We look for the biaxial strain in the (001) plane that brings the strain normal to the plane of AlN (zinc blende) to 1.56 %, within 0.20 %, using PBEsol calculations in the unnamed plane-wave code. Each candidate setting must come from this list: -1.6, -0.8, +0.8 and +1.6 %.

A first calculation at -0.8 % yields 0.86 %. The current value is too low. It is known that a crystal that is stretched in a plane usually gets thinner across it, so the search shifts to -1.6 % and finds 1.69 %.

That is within the tolerance, so the search stops here. To reach precisely 1.56 %, interpolation between the runs suggests a setting of about -1.475 %.